**A crystal with a chosen minimum direct gap from among films that contain tin**

Which of 11 films that contain tin has a minimum direct gap of 0.98 eV, within 0.08 eV? We calculate the minimum direct gap one candidate at a time with LDA in CP2K 2026.2. For each candidate, the mean nearest-neighbour distance is already known from earlier calculations:

| candidate | crystal structure | film | mean nearest-neighbour distance (Å) |
|---|---|---|---|
| Sn3Te2Se(010) | C2/m | 13.1 Å | 2.862 |
| TiSnO4(010) | Cmmm | 6.7 Å | 1.921 |
| Sn2PbSe3(001) | – | 9 Å, Sn at the surface | 2.872 |
| TiSnS4(110) | Imma | 7.5 Å | 2.362 |
| GeSnTeS(11-20) | R3m | 6.2 Å | 2.544 |
| Ge3Sn2Te5(11-20) | – | 10 Å, Sn at the surface | 2.799 |
| GeSnTe2(100) | – | 12 Å, Sn at the surface | 2.851 |
| MgGe3SnO8(100) | – | 10 Å, Sn at the surface | 1.889 |
| Si2Ge2SnC(100) | Imm2 | 3.6 Å | 2.100 |
| SnO2(001) | Pbcn | 5.2 Å | 1.978 |
| ZrNiSn(110) | half-Heusler | 4.3 Å | 2.428 |

Among films that contain tin, a larger mean nearest-neighbour distance has mostly gone with a smaller minimum direct gap in earlier results. We use this to pick candidates.

The first candidate is GeSnTe2(100), with a minimum direct gap of 0.37 eV.

Since the value falls short, we try GeSnTeS(11-20), whose mean nearest-neighbour distance is smaller at 2.544 Å. It gives 0.53 eV.

The result is below the target. Next is TiSnS4(110), with a smaller mean nearest-neighbour distance of 2.362 Å, giving 0.54 eV.

The value is too low, and SnO2(001), having a smaller mean nearest-neighbour distance of 1.978 Å, is therefore examined. It gives 0.99 eV.

This is the crystal we were after, which completes the search.